We want the biaxial strain in the (110) plane at which the strain normal to the plane of GaAlAs2 (P-4m2) comes to -1.327 %, give or take 0.300 %. Calculations with r2SCAN in the unnamed plane-wave code should tell us. We can run the calculations at -3, -1.5, +1.5 and +3 % and at no other settings.

At +3 %, the first result is -2.784 %. So far the result is too low. We know that a crystal that is stretched in a plane usually gets thinner across it, so that points to -1.5 % as the next setting. It gives 1.338 %. A straight line through the last two runs reaches the target at about +1.4 %. The nearest available setting is +1.5 %, which gives -1.375 %. Good enough: it is inside the tolerance band around -1.327 %, so no further runs are needed.